### Search over biaxial strain in its plane for a target mean nearest-neighbour distance of HfTiSe2S2 (single layer)

At which biaxial strain in its plane does HfTiSe2S2 (single layer) reach a mean nearest-neighbour distance of 2.516 Å, within 0.001 Å? This is determined by calculations with r2SCAN in VASP 6.6.1. Calculations are available only at -1.6, -0.8, 0, +0.8 and +1.6 %.

The first run, at 0 %, gives 2.504 Å. +0.8 % is chosen next. The value so far is too low, and stretching a crystal usually moves its atoms apart. The run with +0.8 % gives 2.510 Å. A straight line through the last two runs reaches the target at about +1.60 %. The nearest available setting is +1.6 %, which gives 2.516 Å. This is within the tolerance, and the search ends.

The following table lists every run described above, in order of execution.

| strain (%) | mean nearest-neighbour distance (Å) |
|---|---|
| 0 | 2.504 |
| 0.8 | 2.510 |
| 1.6 | 2.516 |